Search over pressure for KScSn2O6 (Amm2): the density should come to 5.53 g/cm³ within 0.05 g/cm³. Calculations: PET-OMat-S+D3(BJ), UPET. Only the settings 0, 4, 8 and 16 GPa are open for runs.

First run at 0 GPa: 5.12 g/cm³. The value so far is too low. Since pressure raises the density, the next setting is 8 GPa, which gives 5.42 g/cm³.

Continuing in the same direction to 16 GPa gives 5.67 g/cm³. The target of 5.53 g/cm³ falls between the results of two adjacent settings, 8 GPa and 16 GPa. Both miss the tolerance, so the search stops without a match. The best available is 8 GPa at 5.42 g/cm³. A linear estimate places the target at about 11.5 GPa.